### Setting the biaxial strain in the (001) plane to match a wanted Fermi velocity for Al2CoAg (P4/mmm)

We want to find the biaxial strain in the (001) plane at which Al2CoAg (P4/mmm) has a Fermi velocity of 4.33 ×10⁵ m/s, give or take 0.01 ×10⁵ m/s. The runs use LDA in SIESTA. The set of settings that can be run is fixed to -3.6, -2.4, -1.2 and 0 %.

Our first setting is -1.2 %, which gives 4.31 ×10⁵ m/s. Too low so far. A second run at -2.4 % will show which direction to take, and it gives 4.37 ×10⁵ m/s. The closest result is 4.31 ×10⁵ m/s, from -1.2 %, but it is still outside the tolerance. The target 4.33 ×10⁵ m/s lies between the results for the neighbouring settings -2.4 % and -1.2 %, and a linear estimate places it at about -1.6 %.